Which of 15 crystals that contain titanium has a density of 5.52 g/cm³, within 0.20 g/cm³? To answer this, MACE-MPA-0 calculations are run in MACE 0.3.16 on one candidate after another.

The mean atomic mass of every candidate is already known and is listed in the following table.

```json
[
  {"candidate": "TiCo2Ge", "structure": "Heusler", "mean atomic mass (u)": 60},
  {"candidate": "Hf3Ti3Al2Au", "structure": "Amm2", "mean atomic mass (u)": 103},
  {"candidate": "TiGeO4", "structure": "Immm", "mean atomic mass (u)": 31},
  {"candidate": "Ti4AlInO2", "structure": "P-6m2", "mean atomic mass (u)": 46},
  {"candidate": "Sr3ZrTi2O9", "structure": "P4/mmm", "mean atomic mass (u)": 40},
  {"candidate": "Ti2GaCu", "structure": "I4/mmm", "mean atomic mass (u)": 57},
  {"candidate": "TiW", "structure": "Cmmm", "mean atomic mass (u)": 116},
  {"candidate": "TiNbSi2Ge2", "structure": "C2", "mean atomic mass (u)": 57},
  {"candidate": "TiPbSe3", "structure": "Amm2", "mean atomic mass (u)": 98},
  {"candidate": "TiAlNiRh", "structure": "P4mm", "mean atomic mass (u)": 59},
  {"candidate": "BaSrHfTiO6", "structure": "Pmmm", "mean atomic mass (u)": 55},
  {"candidate": "La2TiGeO7", "structure": "Cmc2_1", "mean atomic mass (u)": 46},
  {"candidate": "TiAl2Co2W", "structure": "P-4m2", "mean atomic mass (u)": 67},
  {"candidate": "KTiSn2O6", "structure": "Amm2", "mean atomic mass (u)": 42},
  {"candidate": "Ti2V2Si3Ge", "structure": "Pm", "mean atomic mass (u)": 44}
]
```

Earlier results for crystals that contain titanium indicate that a higher mean atomic mass mostly goes together with a higher density. The choice of candidates was based on this.

As a starting point, KTiSn2O6 is calculated, giving a density of 3.48 g/cm³.

The value falls short of the target, and the search therefore moves to a higher mean atomic mass. For TiAl2Co2W, with a mean atomic mass of 67 u, the result is 8.32 g/cm³.

A straight line through the last two results puts the target at a mean atomic mass of about 53 u. Of the remaining candidates, BaSrHfTiO6 comes nearest, with 55 u, and it gives 6.69 g/cm³.

Since the result lies above the target, the next candidate should have a lower mean atomic mass. This is Ti2V2Si3Ge, with 44 u, and its calculation gives 5.18 g/cm³.

As this is below the target, the next candidate is Ti4AlInO2, whose mean atomic mass of 46 u is higher. Its calculation yields 5.56 g/cm³.

This crystal is therefore the one that was sought, found after five runs.